The goal is a volume per atom of 21.37 Å³ for Al5GaAs3P3 (P3m1), within 0.06 Å³. We vary the biaxial strain in the (0001) plane and calculate with PBEsol+D3(BJ) in GPAW. Calculations are available only at -2, -1, 0, +1 and +2 %.

The first run, at 0 %, gives 21.18 Å³.
So far the value is too low. The next setting is +1 %, chosen because stretching a crystal usually gives it more volume. It gives 21.49 Å³.
Results for 0 % and +1 % enclose the target of 21.37 Å³. These settings are neighbours, and both miss the tolerance. The best result is 21.49 Å³, for +1 %. Interpolating linearly gives an estimate of about +0.6 %.